For InP (zinc blende), which shear strain ε_xy gives a band gap of 0.29 eV, within 0.01 eV? I find out by running PBE calculations in the unnamed plane-wave code. I can only run the calculations at 0, +0.86, +1.14, +1.43, +1.71 and +2 %, so the answer must be picked from these settings.

I begin with 0 %, which yields 0.44 eV. My first run already used a setting at one end of the range, and its value came out too high. That leaves only settings on one side, so I try +1.43 % next. It gives 0.35 eV. Drawing a straight line through the last two results, I expect the target near +2.38 %. I run the closest available setting, +2 %, and get 0.30 eV. With 0.30 eV at +2 %, I have reached 0.29 eV within the tolerance, after three runs.